**The strain along [100] under uniaxial stress at which Pb2TeS (P4/mmm) reaches a target transverse strain**

Runs with PBE in GPAW 26.7.0 are used to find the strain along [100] under uniaxial stress at which Pb2TeS (P4/mmm) has a transverse strain of -0.243 %, to within 0.040 %. Calculations are available only at the following settings: -1.5, -0.75, +0.75 and +1.5 %.

At -1.5 %, the first run yields 0.453 %. It is known that a crystal that is stretched in one direction usually shrinks across it. With the current value too high, the next run therefore uses -0.75 % and returns 0.226 %. A linear estimate from the last two runs puts the target at about +0.80 %. The closest setting available is +0.75 %, and it gives -0.223 %. That is close enough to -0.243 %, and no further runs are made. In total three runs were needed.